## Dependence of the volume per atom of HgTe (zinc blende) on the share of Hg replaced by Cd

To find the share of Hg replaced by Cd for which the volume per atom of HgTe (zinc blende) is 34.539 Å³ (within 0.020 Å³), I ran a series of PET-OMAD-S calculations in UPET. Only 0, 25, 50, 75 and 100 % can be used as settings.

A first run at 100 % results in 34.267 Å³.

The value from the first run, taken at an end of the range, was too low. The settings left to try all lie on the same side of it. Of these, 75 % is next, with a result of 34.352 Å³.

A linear estimate from the last two points gives about 20 %, so I chose the nearest available setting, 25 %. This yields 34.549 Å³.

This is within the tolerance of the target, so I stopped the search here.